## Which of the crystals that contain antimony has the wanted effective electron mass

The search covers 13 crystals that contain antimony. The goal is an effective electron mass of 0.33 mₑ, within 0.02 mₑ. Each candidate is calculated in turn with PBEsol in VASP.

The table below gives the band gap of each candidate, taken from earlier calculations.

```
candidate            band gap (eV)
CaMg2SbAs (P-3m1)             0.89
K6BiSbO8 (P2)                 1.15
Al4SbAsP2 (Pmm2)              0.43
Al2Ga3Sb3P2 (Cm)              0.34
Al7Ga2InSb6As4 (Pm)           0.30
CuAgSb2S4 (Pmn2_1)            0.85
Ca2SbI (P3m1)                 1.55
InSbO4 (P3_121)               1.68
Al10Sb5As4P (P1)              0.95
Li5SbO (F-43m)                0.83
AlIn4SbAs2P2 (C2)             0.34
Al5In3Sb8 (Cm)                0.70
Al3InSb3As (Cm)               0.32
```

In crystals that contain antimony, band gap and effective electron mass mostly rise together, according to earlier results. So a larger band gap points to a larger effective electron mass. This guides the choice.

The first calculation, for Al3InSb3As, gives 0.08 mₑ. The result is below the target, so a crystal with a larger band gap comes next. This is Li5SbO, with 0.83 eV. Its result is 0.13 mₑ. That is too low. The next candidate has a larger band gap. It is K6BiSbO8, at 1.15 eV, and it gives 0.52 mₑ. A straight line through the last two results reaches the target at a band gap near 0.99 eV. The closest candidate still left is Al10Sb5As4P (0.95 eV), which gives 0.34 mₑ. This crystal meets the target of 0.33 mₑ. The search stops here.